Search over share of As replaced by P for a target lattice parameter a in ZnSnAs2 (I-42d)

This search aimed to find the share of As replaced by P that brings the lattice parameter a of ZnSnAs2 (I-42d) to 5.6804 Å, within 0.0100 Å. All runs used PBEsol in GPAW 26.7.0. Runs were only possible at 0, 25, 50, 75 and 100 %.

The first run, at 0 %, gave 5.8395 Å. After the first run at the end of the range gave too high a value, the only settings left were on one side of it. We ran 50 % next. The result was 5.7299 Å. A straight line through the last two runs reached the target at about 73 %. The nearest available setting was 75 %, which gave 5.6740 Å. That result met the target of 5.6804 Å, and no further runs were made.

All runs described above are listed below in the order in which they were made.

| share replaced (%) | a (Å) |
|---|---|
| 0 | 5.8395 |
| 50 | 5.7299 |
| 75 | 5.6740 |